Finding a crystal with a given effective hole mass among crystals of three elements

In this example we search among 15 crystals of three elements. The goal is an effective hole mass of 0.553 mₑ, within 0.020 mₑ. We run HSE06 calculations in VASP 6.6.1, one candidate after another.

We already know the band gap for every candidate from earlier calculations. Here they are.

```
candidate,structure,band gap (eV)
GePbTe2,Pm,0.9
LiPbBr3,cubic perovskite,2.1
In2TeSe,Fmmm,0.4
Al5InP6,P3m1,2.1
AlCuTe2,I-42d,2.2
TiIrSb,half-Heusler,1.7
CaMg2S3,P-3m1,3.9
NaGaSe2,I-42d,2.8
CsIBr2,R-3m,3.0
InAlSb2,P3m1,1.1
NbRuAs,half-Heusler,1.0
HfIrSb,half-Heusler,1.8
CdCu2I4,I-42m,2.7
ZrIrSb,half-Heusler,2.1
GaBN2,P-4m2,4.4
```

Earlier work on crystals of three elements gives us a hint. If the band gap is larger, the effective hole mass is mostly larger as well. We follow this hint when choosing. The search starts at InAlSb2. There the effective hole mass is 0.153 mₑ. This result is too low. So we pick a crystal with a larger band gap. We choose AlCuTe2, whose band gap is 2.2 eV. It gives 0.334 mₑ. By a straight line through the last two points, the target lies near 3.5 eV in band gap. CaMg2S3 (3.9 eV) is nearest and gives 0.507 mₑ. A straight line through the last two results puts the target at a band gap of about 4.4 eV. Of the remaining candidates, GaBN2 comes nearest (4.4 eV), and it gives 0.538 mₑ. This crystal fits. The search is over.